How the shear strain between [0001] and [1-100] sets the minimum direct gap of GaN (wurtzite)

The aim here is to find the shear strain between [0001] and [1-100] at which GaN (wurtzite) has a minimum direct gap of 2.05 eV, give or take 0.01 eV, using calculations with LDA in GPAW 26.7.0. The crystal structures had already been relaxed with r2SCAN before these calculations were made. The choice is limited, as the calculations can be carried out only at 0, +1.5, +3 and +4.5 %.

At +3 %, the starting point, the result is 1.97 eV. That is too low, and a single run does not show which way to go, so a second is made at +1.5 %. It gives 2.02 eV.

The linear estimate from the two latest runs is about +0.6 %. Running at 0 %, the nearest possible setting, gives 2.05 eV. That is within the tolerance, so the search stops here.